Which of 12 crystals that contain gallium reaches a band gap of 3.491 eV? A deviation of up to 0.100 eV is accepted. The candidates are calculated one after the other, using HSE06@PBE in GPAW. Each crystal structure was first relaxed with PBE. The present values were calculated afterwards. For each candidate, the mean atomic mass is already known. It is given below.

```
candidate,structure,mean atomic mass (u)
AlGa3Sb2P2,Fmm2,68
Al2Ga2InAs4P,Cm,64
AlGa3O6,Cm,33
YGa3N4,Cm,44
Al2GaIn2N5,Cm,42
Ga3AlN4,Pmc2_1,37
Zn3Al2GaTl3O12,Cm,54
AlGa2InP4,P222_1,51
LaGa2BiO6,R32,58
Ga4TeSe2S,Cm,75
GaInO3,Pna2_1,47
GaN,P6_3/mmc,42
```

Earlier results for crystals that contain gallium show a trend. Those with a higher mean atomic mass mostly have a smaller band gap. This guides the choice of candidates.

First, AlGa2InP4 is tried. Its band gap is 2.078 eV. The last result is too low. A crystal with a lower mean atomic mass is next. This is AlGa3O6, with a mean atomic mass of 33 u. It gives 4.153 eV. Linear estimate: mean atomic mass of about 39 u. Nearest remaining candidate: Ga3AlN4, at 37 u. Result: 3.471 eV. The tolerance is met. This crystal is the result of the search.